**Finding the pressure that gives AlBAsN (Pmm2) the wanted lattice parameter a**

The target is a lattice parameter a of 2.662 Å for AlBAsN (Pmm2), within 0.002 Å, and the setting to be found is the pressure. All runs use PBEsol in VASP. Calculations can be run only at the following settings: 0, 4, 8 and 12 GPa.

At 0 GPa, the first calculation gives 2.704 Å. With the result too high, the choice of the next setting follows from the fact that pressure usually shortens the lattice parameters. Running 4 GPa gives 2.689 Å. A linear estimate from the last two runs puts the target at about 11.2 GPa. We run the nearest available setting, 12 GPa, and get 2.661 Å. This meets the tolerance, and no further runs are needed.